## ScAlN2 (P3m1): pressure required for a given lattice parameter c

Question: at which pressure does the lattice parameter c of ScAlN2 (P3m1) reach 4.20 Å, within 0.01 Å? Answered by calculations with PET-MAD-S 1.6+D3(BJ) in UPET 0.3.1. Runs can be made only at 0, 5, 10, 15 and 20 GPa.

Run 1 (5 GPa): 5.13 Å. The value is too high. Given that pressure usually shortens the lattice parameters, the appropriate next setting is 10 GPa. The run with 10 GPa gives 4.26 Å.

The step helped but fell short. Going further, to 15 GPa, gives 4.24 Å. By a straight line through the last two points, the target lies at about 25.0 GPa. Next run at 20 GPa, the nearest possible setting, gives 4.21 Å. This is close enough to the target, and the search ends here after four runs.